# Matching a desired formation energy among crystals of space group P-31m

Calculations with SevenNet-l3i5 in SevenNet, one candidate at a time, are used to find which of 10 crystals of space group P-31m has a formation energy of -0.336 eV/atom, allowing 0.060 eV/atom.

The following table gives the known mean atomic mass for every candidate.

| candidate | mean atomic mass (u) |
|---|---|
| AlInCu2O4 | 41.6 |
| Ta5WN6 | 97.7 |
| Zr10AlCd6Sn | 96.2 |
| Ta5CrN6 | 86.7 |
| CaPbSb4O12 | 51.5 |
| MgPbSb4O12 | 50.6 |
| Ag2Au7 | 177.2 |
| PbAs2O6 | 50.3 |
| Zr10AlSnPb6 | 127.8 |
| Ag2Pd7 | 106.7 |

The choice is guided by a trend seen in earlier results for crystals of space group P-31m: those with a higher mean atomic mass mostly have a higher formation energy as well.

The calculation begins with AlInCu2O4 and returns -1.566 eV/atom. That is too low, so the next candidate should have a higher mean atomic mass: Zr10AlSnPb6, with 127.8 u. It gives -0.349 eV/atom. That falls inside the tolerance, so this is the crystal the search set out to find.